For ZnCu2GeS4 (Ama2), the aim is an in-plane stress of 0.98 GPa, within 0.10 GPa. The question is what biaxial strain in the (100) plane gets there, and PBEsol calculations in VASP 6.6.1 answer it. Runs are possible at -1.5, -0.75, +0.75 and +1.5 %, and at no other settings.

At +0.75 %, the starting point, the result is 0.63 GPa.

The result so far is too low, and physics points the way: more stretching needs more tensile stress. Moving accordingly to +1.5 % gives 1.20 GPa. Here the search comes up empty. Results for the neighbouring settings +0.75 % and +1.5 % enclose the target of 0.98 GPa, but both miss the tolerance. Closest is +1.5 %, at 1.20 GPa, and a straight line between the two results meets the target near +1.21 %.